Among 11 crystals that contain selenium, we look for one with a shear modulus of 12 GPa, within 1 GPa. Each candidate is calculated in turn with PET-OMAD-S in UPET. The table lists the volume per atom of every candidate, taken from earlier calculations.

| candidate | volume per atom (Å³) |
|---|---|
| ZnCd4Se3S2 (Cm) | 25.4 |
| Mg2CdSeS2 (Cmc2_1) | 24.3 |
| Mg2TeSe (Cm) | 29.6 |
| ZnBe2Cd3Se5S (P3m1) | 22.7 |
| Mg3Zn3Se5S (P3m1) | 23.6 |
| NbAu3SeS3 (R3m) | 25.8 |
| Pb6Te3Se2S (C2/m) | 30.4 |
| IrAsSe (P2_13) | 17.5 |
| Y4Se3 (R-3m) | 24.8 |
| Ti5Se2S2 (C2/m) | 16.7 |
| Sc4Se3S (Pm-3m) | 19.0 |

Previous work on crystals that contain selenium shows that their volumes per atom and shear moduli mostly move in opposite directions, which guides the selection.

Starting with Sc4Se3S, we obtain a shear modulus of 45 GPa.

This is too high, so a crystal with a larger volume per atom is next: ZnCd4Se3S2, with 25.4 Å³. It gives 18 GPa.

Based on a straight line through the last two values, the target lies at a volume per atom of approximately 26.8 Å³. The closest candidate not yet calculated is NbAu3SeS3, at 25.8 Å³, and its result is 22 GPa.

The calculation for NbAu3SeS3 moved away from the target. The volume per atom is therefore not the only guide, but the search goes on. Since the value exceeds the target, Mg2TeSe follows, with a larger volume per atom of 29.6 Å³. It yields 12 GPa.

That settles the search: this crystal is the one wanted.